Objective: a volume per atom of 13.814 Å³ ± 0.006 Å³ for ZrFe2 (cubic Laves), reached by adjusting the strain along [110] under uniaxial stress. Method: PBEsol, run in GPAW 26.7.0. Calculations are restricted to the settings -2.25, -1.5, -0.75 and 0 %.

Starting at 0 %, the result is 13.898 Å³. Status: the value is too high. It is known that stretching a crystal usually gives it more volume. Setting -0.75 % lies on the side this indicates, and its result is 13.856 Å³. A straight line through the two latest points meets the target near -1.50 %, so -1.5 % is chosen. Result: 13.814 Å³. This agrees with the target within tolerance, which ends the search.